## Log: maximum zone-centre phonon frequency without LO shift of LiAgBrCl (P3m1) as a function of biaxial strain in the (10-10) plane

Goal: a maximum zone-centre phonon frequency without LO shift of 272.7 cm⁻¹ for LiAgBrCl (P3m1), within 0.5 cm⁻¹, by tuning the biaxial strain in the (10-10) plane. Calculations: PBE in GPAW 26.7.0. My runs have to be done at one of 0, +1, +2 and +3 %.

Run 1 at +3 %: 262.9 cm⁻¹. My starting point was already at the end of the range, and the result there was too low. That leaves only one direction to go, so the next run was +1 %, which gave 268.6 cm⁻¹. By a straight line through the last two results, the target lies at about -0.4 %. I ran the nearest setting, 0 %, and got 272.4 cm⁻¹. Good enough: the result is within tolerance, and I made three runs in total.